At which pressure does the Fermi velocity of AlMoN2 (P-3m1) reach 6.528 ×10⁵ m/s, within 0.006 ×10⁵ m/s? Calculations with PBE+SOC in SIESTA 5.4.2 answer this question. Structural relaxation preceded the calculations and was done with PBEsol. Runs are restricted to 0, 1.5, 3 and 6 GPa, and no intermediate settings can be computed.

The search begins at 0 GPa, which gives 6.496 ×10⁵ m/s. A value that is too low, from a first run at an extreme setting, leaves settings on one side only. Next in line was 3 GPa, which gave 6.554 ×10⁵ m/s. From a linear estimate through the last two runs, the target lies at about 1.7 GPa. The closest setting, 1.5 GPa, gives 6.525 ×10⁵ m/s. Since the result falls within the tolerance of the target, the search ends.